# Tuning the density of Al2In4SbP5 (Pm) by strain along [001] under uniaxial stress

At which strain along [001] under uniaxial stress does the density of Al2In4SbP5 (Pm) reach 4.463 g/cm³, within 0.005 g/cm³? PET-OMAD-S calculations in UPET are used to find out. Only -4.5, -3, -1.5 and 0 % can be used as settings for the runs.

Starting from 0 % gives 4.396 g/cm³. The value so far is too low. Since stretching a crystal usually lowers its density, the next run uses -3 %, which gives 4.462 g/cm³. That matches the target of 4.463 g/cm³ within the tolerance, and the search stops here.